## Choosing one of the crystals of space group Fddd by its minimum direct gap

In this part I wanted to find out which of 9 crystals of space group Fddd has a minimum direct gap of 2.367 eV, within 0.030 eV. I calculated the minimum direct gap for one candidate at a time with PBE in Quantum ESPRESSO.

For each candidate, the volume per atom is known from earlier calculations, as shown in the following table.

| candidate | volume per atom (Å³) |
|---|---|
| NaH2N | 12.82 |
| Cs2TaAgS4 | 34.44 |
| YHO | 14.22 |
| LaHO | 17.58 |
| Rb2TaAgS4 | 31.46 |
| InHO | 12.26 |
| ScHO | 11.35 |
| Cr2SiO4 | 11.32 |
| K2TaAgS4 | 29.16 |

I chose the next candidate based on earlier results for crystals of space group Fddd, where a larger volume per atom usually comes with a larger minimum direct gap. I began the search with ScHO and obtained 2.149 eV. Since the result was below the target, I moved to a larger volume per atom and tried LaHO (17.58 Å³), which gave 2.368 eV. This crystal matches the target of 2.367 eV within the tolerance, which ended my search.